**Choosing the biaxial strain in the (001) plane for a target minimum direct gap in KMgF3 (cubic perovskite)**

The task is to find the biaxial strain in the (001) plane at which the minimum direct gap of KMgF3 (cubic perovskite) reaches 7.343 eV, within 0.020 eV. We answer this with PBEsol calculations in VASP. You can pick from 0, +1, +2 and +3 %, and no other settings are possible for the runs.

The first run, at 0 %, gives 7.455 eV. The first run, at the outermost setting, gave a value that is too high. With that, the search can only move in one direction. Next comes +2 %, with a result of 7.241 eV. A straight line through the last two runs reaches the target at about +1.0 %. The nearest setting available is +1 %, which gives 7.349 eV. The result lies within the tolerance, which completes the search.